For Sc3Co2Si3 (Cmcm), the pressure is sought at which the lattice parameter b amounts to 9.6201 Å, with a tolerance of 0.0100 Å. Calculations with PBEsol in GPAW 26.7.0 serve to find it. The settings open to calculation are restricted to 0, 2.5, 5 and 10 GPa.

At 0 GPa, the first run yields 9.8442 Å.

Because the current result is too high and pressure usually shortens the lattice parameters, the search proceeds to 5 GPa. The value found there is 9.7244 Å.

A linear estimate from the last two runs places the target at about 9.4 GPa. The run is therefore made at 10 GPa, the nearest available setting, and yields 9.6201 Å.

This value lies within the tolerance of the target, so the search is concluded after three runs.